Calculations with VASP at the PBE level are applied to 8 crystals of space group P4/mmm, one at a time, to find a crystal whose effective electron mass is 0.26 mₑ within 0.01 mₑ. Previous calculations have established the band gap for each candidate, and the table that follows gathers these results.

| candidate | band gap (eV) |
|---|---|
| BaCaHf2O6 | 3.601 |
| BaCaTi2O6 | 1.774 |
| Ba2NaTa3O10 | 2.134 |
| BaCaZr2O6 | 3.227 |
| Rb2LiBiCl6 | 1.545 |
| BaSn3Pb2O9 | 0.788 |
| CaTiSO2 | 0.847 |
| Li2NbSbO6 | 0.941 |

Among crystals of space group P4/mmm, earlier results indicate that a larger band gap mostly goes together with a larger effective electron mass, which served as a guide in selecting the next candidate. The search starts with BaSn3Pb2O9, for which the calculation gives 0.20 mₑ. Too low a result leads next to Li2NbSbO6, whose band gap of 0.941 eV is larger, and the calculation gives 0.26 mₑ. This crystal is therefore the one that was sought, and the search ended there.